Among 11 crystals of space group P3m1, one with a density of 8.9 g/cm³, within 0.2 g/cm³, is sought. Calculations with LDA in SIESTA are run one candidate at a time.

The mean atomic mass is known for all candidates. It is listed below.

| candidate | mean atomic mass (u) |
|---|---|
| ZnGeSe | 72.3 |
| Si5Ge | 35.5 |
| ZrSiSnC | 62.5 |
| TaPC2 | 59.0 |
| In4Te2SeS | 103.2 |
| TiW3Te3Se5 | 114.8 |
| AlIn5PN5 | 58.5 |
| W4Te7Se | 142.3 |
| MgCd2S3 | 57.6 |
| GaB2SbP2 | 45.8 |
| Cu5AuBr6 | 82.8 |

For crystals of space group P3m1, earlier results link the mean atomic mass and the density. A higher mean atomic mass mostly means a higher density. The choice of candidates follows this rule.

1. The first candidate is TaPC2. Its density comes out at 7.6 g/cm³.
2. Since the value is too low, we move to a higher mean atomic mass. The candidate is ZnGeSe (72.3 u), which gives 6.3 g/cm³.
3. ZnGeSe does not follow the rule of thumb. Its result lies further from the target, which shows that the mean atomic mass is not all that counts. The search continues. Since the value is too low, we move to a higher mean atomic mass. The candidate is TiW3Te3Se5 (114.8 u), which gives 8.8 g/cm³.

The result is close enough to the target of 8.9 g/cm³. This crystal is the answer, found after three runs.